At what biaxial strain in the (001) plane does the Fermi velocity of Co2P (antifluorite) come to 4.85 ×10⁵ m/s, within 0.02 ×10⁵ m/s? To answer this, we ran calculations with PBEsol in VASP at a sequence of settings. Only the settings 0, +0.75, +1.5 and +2.25 % were available for runs, and no values between them have been computed.

The first run, at 0 %, gave 4.94 ×10⁵ m/s.

After the first run, made at an extreme of the range, came out too high, the direction of the search was fixed, and the following run at +0.75 % produced 4.84 ×10⁵ m/s. The run at +0.75 % gave 4.84 ×10⁵ m/s, which satisfies the target of 4.85 ×10⁵ m/s. In total the search took two runs.